This section searches 12 crystals that contain nitrogen for one with a bulk modulus of 168.42 GPa to within 6.00 GPa, calculating the bulk modulus of each candidate in turn with PET-OMat-S in UPET 0.3.1. For each candidate, the volume per atom from earlier calculations is as follows.

| candidate | volume per atom (Å³) |
|---|---|
| TaSeN (P4/nmm) | 14.166 |
| HfCrCN (R3m) | 10.623 |
| NbRuN2 (P2/m) | 10.386 |
| RuAsN (Pmn2_1) | 12.757 |
| Hf5SnN8 (F-43m) | 13.361 |
| Sc3GaInN5 (Cm) | 11.523 |
| Mg3BN3 (P4/mmm) | 10.910 |
| ZrHf2MoN4 (P4mm) | 11.482 |
| YZr2InN4 (Cmmm) | 12.919 |
| Al4SbPN2 (Pmm2) | 16.486 |
| Hf4Cr2CN (P-3m1) | 15.646 |
| In5As2N3 (I-4m2) | 20.788 |

In earlier results for crystals that contain nitrogen, volume per atom and bulk modulus mostly move in opposite directions, with a larger volume per atom corresponding to a lower bulk modulus. Candidates are chosen accordingly.

Run 1: In5As2N3, bulk modulus 79.47 GPa. The value is below the target. The next candidate, Hf4Cr2CN, has a smaller volume per atom (15.646 Å³) and gives 160.31 GPa. A straight line through the previous two results gives a volume per atom of about 15.130 Å³ for the target. Next is TaSeN (14.166 Å³), the nearest remaining, with 167.43 GPa. This is within the tolerance of the target, so this crystal is the one sought.